**Which of the crystals of three elements has the wanted maximum zone-centre phonon frequency without LO shift**

10 crystals of three elements. Looking for a maximum zone-centre phonon frequency without LO shift of 212.03 cm⁻¹ (within 20.00 cm⁻¹). One calculation per candidate, PBEsol in the unnamed plane-wave code. Known mean atomic mass for each candidate:

```
candidate	structure	mean atomic mass (u)
Al4GaP5	R3m	33.25
Na3BrCl2	P-6m2	36.63
Cd3Te2S	P3m1	104.08
AlAsN2	P3m1	32.48
CuAg5Sn6	P-3m1	109.60
GaInSb2	R3m	107.02
InAlN2	Pmn2_1	42.45
Al4NiPt3	R3	93.98
ZrAu7Pt	Imm2	185.01
HfGeO4	Cmmm	52.52
```

For crystals of three elements, a higher mean atomic mass mostly goes with a lower maximum zone-centre phonon frequency without LO shift. That is from earlier results. We use it to pick the next candidate. Began with Al4NiPt3, which gives 372.18 cm⁻¹. Too high. Next comes CuAg5Sn6, whose mean atomic mass is higher at 109.60 u. Its result is 210.11 cm⁻¹. The crystal we looked for is found. The search ends.